The task is to identify, among 10 crystals of space group P-3m1 that contain sulfur, a crystal whose minimum direct gap equals 2.365 eV within 0.030 eV. Calculations are performed with PBE in FLEUR for one candidate at a time. The geometries entering the calculations had been obtained earlier by relaxation with PBE+D3(BJ).

The candidates are listed below together with their mean atomic mass, which is known beforehand.

| candidate | mean atomic mass (u) |
|---|---|
| Sn3Se2S4 | 71.37 |
| Ga2SeS | 62.62 |
| In2SeS | 85.17 |
| Pt2SnS6 | 77.91 |
| HfSnS4 | 70.91 |
| Sn2Se3S | 84.40 |
| MoSeS | 68.99 |
| Al2SeS | 41.25 |
| WMoS4 | 68.01 |
| Hf3SnS8 | 75.89 |

Among crystals of space group P-3m1 that contain sulfur, a higher mean atomic mass has in earlier results mostly gone together with a smaller minimum direct gap. The search uses this to decide which candidate to try.

As the first candidate we take Hf3SnS8. Its minimum direct gap comes out at 1.630 eV. This is too low, so the next candidate should have a lower mean atomic mass. We choose Ga2SeS, whose mean atomic mass is 62.62 u, and obtain 1.209 eV. Against the expectation, the value for Ga2SeS lies further from the target, which shows that the mean atomic mass does not determine the outcome by itself. We proceed with the search. To raise the value toward the target, a crystal with a lower mean atomic mass is chosen next: Al2SeS, at 41.25 u, which gives 2.361 eV. After three runs, Al2SeS is found to meet the target of 2.365 eV, with a value of 2.361 eV.